Lattice parameter c of TiPt8 (I4/mmm) against share of Pt replaced by Ni, aiming for a target value

Aim: find the share of Pt replaced by Ni at which TiPt8 (I4/mmm) has a lattice parameter c of 3.889 Å, within 0.003 Å. The runs use PET-OMat-S in UPET. Worth bearing in mind that runs are limited to 0, 4.17, 6.25 and 12.5 %.

We begin at 4.17 %, which gives 3.934 Å. As the value is too high and a single run gives no direction, the next run is at 6.25 %. It comes out at 3.922 Å.

A straight line through the last two runs reaches the target at about 12.0 %. The nearest setting available is 12.5 %, which gives 3.891 Å. Inside the tolerance, so no further runs are needed. Three runs in all.

For the record, every run described above, oldest first:

| share replaced (%) | c (Å) |
|---|---|
| 4.17 | 3.934 |
| 6.25 | 3.922 |
| 12.5 | 3.891 |